Going through films that contain magnesium to hit a chosen electron affinity

Goal: find, among 10 films that contain magnesium, a crystal with an electron affinity of 3.3 eV, within 0.1 eV. We run PBEsol in VASP on one candidate at a time.

From earlier calculations we already know the band gap for every candidate. The table lists them.

| candidate | crystal structure | film | band gap (eV) |
|---|---|---|---|
| Mg2Cd2HgS5(11-20) | R3m | 6.1 Å | 1.9 |
| MgGeN2(010) | Pna2_1 | 10.0 Å | 2.2 |
| Mg2ZnCdS4(11-20) | R-3m | 9.2 Å | 0.8 |
| Mg5ZnO6(010) | Cmmm | 19.0 Å | 2.4 |
| MgZn2Cd2Te5(010) | Imm2 | 6.7 Å | 1.5 |
| Mg2Zn2Te3S(010) | Cm | 4.3 Å | 2.7 |
| MgSn2O5(001) | Cmcm | 15.3 Å | 1.0 |
| MgCdTeS(11-20) | P3m1 | 6.5 Å | 2.0 |
| CaMgC2N4(010) | C2/m | 8.6 Å | 3.1 |
| MgWO4(110) | I4_1/amd | 7.1 Å | 3.8 |

For films that contain magnesium, a larger band gap has mostly gone with a smaller electron affinity in earlier results, so that's a useful guide here. We start with Mg2Zn2Te3S(010), and its electron affinity comes out at 3.1 eV. This is too low. A crystal with a smaller band gap is next. This is Mg5ZnO6(010), with a band gap of 2.4 eV. It gives 1.9 eV. So Mg5ZnO6(010) took us further from the target, even though band gap said otherwise. Band gap is only a rough guide, and the search continues. Since the result is below the target, we pick MgZn2Cd2Te5(010) with its smaller band gap of 1.5 eV. That gives 3.7 eV. Fitting a straight line through the last two results, we'd want a band gap of roughly 1.7 eV. Mg2Cd2HgS5(11-20) comes closest among the rest at 1.9 eV. It gives 4.0 eV. So Mg2Cd2HgS5(11-20) took us further from the target, even though band gap said otherwise. Band gap is only a rough guide, and the search continues. Since the result is above the target, we pick MgGeN2(010) with its larger band gap of 2.2 eV. That gives 3.4 eV. This crystal fits, and the search ends after five runs.